This search examines 10 crystals of space group C2/m for a maximum zone-centre phonon frequency without LO shift of 171 cm⁻¹, with a tolerance of 8 cm⁻¹. Each candidate is calculated individually with rVV10, using the unnamed plane-wave code. The table below lists the volume per atom of the candidates, taken from earlier calculations.

| candidate | volume per atom (Å³) |
|---|---|
| GaTe | 31.4 |
| GeSnBi4Se8 | 28.9 |
| SbAsTe3 | 32.0 |
| BiI | 41.2 |
| MnCoBr2Cl2 | 24.1 |
| GeSnBi4S8 | 25.9 |
| CdNiCl4 | 22.5 |
| H4C9N2O | 9.6 |
| Nb2PdSe2S4 | 20.9 |
| As2Se3 | 25.1 |

The choice of candidates is guided by earlier results for crystals of space group C2/m, in which a larger volume per atom mostly accompanies a lower maximum zone-centre phonon frequency without LO shift. The first candidate is H4C9N2O, with a calculated maximum zone-centre phonon frequency without LO shift of 3099 cm⁻¹. This is too high, so a crystal with a larger volume per atom is taken next. The choice is SbAsTe3, with a volume per atom of 32.0 Å³, and it gives 169 cm⁻¹. For SbAsTe3 the result is 169 cm⁻¹, sufficiently close to 171 cm⁻¹, and the search concludes after two runs.